### Search over strain along [100] under uniaxial stress for a set mean nearest-neighbour distance of Co2SiGe (P2_1)

Goal for Co2SiGe (P2_1): find the strain along [100] under uniaxial stress that gives a mean nearest-neighbour distance of 2.3329 Å, to within 0.0006 Å. Runs are done in the chgnet package at the CHGNet 0.3.0 level. Runs can be done only at 0, +1.5, +3 and +4.5 %.

Starting at +4.5 %, the calculation gives 2.3241 Å. With the first run at the end of the range and the result too low, the search can only go one way. +1.5 % comes next and gives 2.3330 Å. Close enough to 2.3329 Å. Stopped after two runs.